The aim here is a minimum direct gap of 0.67 eV for SiGe3 (P3m1), accurate to 0.02 eV, and the setting to vary is the biaxial strain in the (0001) plane. All runs use rSCAN in VASP. We should keep in mind that runs can only be made at the following settings: -1.5, -0.75, 0, +0.75 and +1.5 %.

At 0 %, the starting point, the result is 0.47 eV. The value is below the target. With a single point the direction is not yet known, so a second run follows at +1.5 %. It gives 0.24 eV. If we draw a straight line through the last two points, it meets the target near -1.30 %. We take -1.5 %, the closest setting we have, and obtain 0.68 eV. The result is close enough to the target of 0.67 eV, and no further runs are needed.